### Exercise: the minimum optical phonon frequency of AlP (zinc blende) as a function of the biaxial strain in the (001) plane

For AlP (zinc blende), we look for the biaxial strain in the (001) plane at which the minimum optical phonon frequency comes to 417.12 cm⁻¹, allowing a deviation of 0.90 cm⁻¹. Each run uses PBE in GPAW 26.7.0. Calculations are available only at the following settings: -1.6, -0.8, +0.8 and +1.6 %.

To start, we try -1.6 %, which gives 434.37 cm⁻¹. Our first choice was an extreme setting, and it produced a value that is too high. Only one side of the range is left to search. Running -0.8 % gives 431.14 cm⁻¹.

Continuing in the same direction to +1.6 % gives 416.78 cm⁻¹. We have reached the target of 417.12 cm⁻¹ within the tolerance, so we stop.

Gathered in one place, the runs of this exercise are listed below in the sequence in which they were made.

| strain (%) | min. optical phonon at Γ (cm⁻¹) |
|---|---|
| -1.6 | 434.37 |
| -0.8 | 431.14 |
| 1.6 | 416.78 |